## Results of the band gap search over crystals of three elements

Among 14 crystals of three elements, I looked for one with a band gap of 3.988 eV, within 0.200 eV, calculating one at a time with TPSS in VASP.

The mean atomic mass was already known for every candidate, as listed below.

```
candidate	structure	mean atomic mass (u)
MgPbS2	P-4m2	73.91
MgBe2N2	P-3m1	14.07
ZnSnN2	P3m1	53.03
KCdF3	cubic perovskite	41.70
Na2MgPb	P6_3/mmc	69.37
W2MoN3	P-62c	84.28
TiGeO3	P4mm	33.70
Cd2TeS	R3m	96.12
Na4I3Br	Pm-3m	69.07
ZrHfO4	P-4m2	55.62
Mg2GeO4	spinel	26.46
HfSiC2	P3m1	57.65
HfTaC2	P4/mmm	95.87
Sr2PdSe3	Immm	86.43
```

For crystals of three elements, previous results suggest that the mean atomic mass and the band gap mostly move in opposite directions. Candidates with a higher mean atomic mass should therefore have a smaller band gap, and I chose on that basis.

The first candidate was Cd2TeS, and its band gap came out as 0.235 eV. That is too low, so the next candidate needed a lower mean atomic mass: KCdF3, with 41.70 u. It gave 3.336 eV. The last two results, joined by a straight line, point to a mean atomic mass of about 30.26 u. Among those left, TiGeO3 is closest with 33.70 u. Its result was 1.570 eV. Against the rule of thumb, TiGeO3 took the result further from the target, which shows that the mean atomic mass isn't all that matters. With the result too low, MgBe2N2 came next because of its lower mean atomic mass (14.07 u). It gave 4.095 eV. That puts it within the tolerance, so I stopped the search with this crystal.